We look for the biaxial strain in its plane at which the mean nearest-neighbour distance of WS2 (single layer) equals 2.4422 Å, allowing a tolerance of 0.0010 Å. The answer comes from calculations with revPBE in Quantum ESPRESSO 7.5. The data set covers the settings -2, -1, 0, +1 and +2 % and no others.

Run one is made at 0 %. It gives 2.4274 Å. Because stretching a crystal usually moves its atoms apart, a result that is too low tells us which side to search on. The next run uses +2 % and gives 2.4418 Å. Since this lies within the tolerance, the search is finished.